The band gap of BP (zinc blende) as a function of uniaxial strain along z: locating the target

This part of the work searches over uniaxial strain along z for BP (zinc blende) until its band gap matches 1.25 eV to within 0.01 eV, using r2SCAN calculations in the unnamed code. Runs are only possible at 0, +0.5, +1, +1.5, +2, +2.5 and +3 %.

First up is the run at +3 %, which gives 1.22 eV.
A value that is too low from the very end of the range narrows things down to one side. Our next run therefore used +1.5 %, and it returned 1.31 eV.
Drawing a straight line through the last two results puts the target near +2.50 %. We ran the closest available setting, +2.5 %, and got 1.25 eV.
That is within the tolerance, so the search ends here after three runs.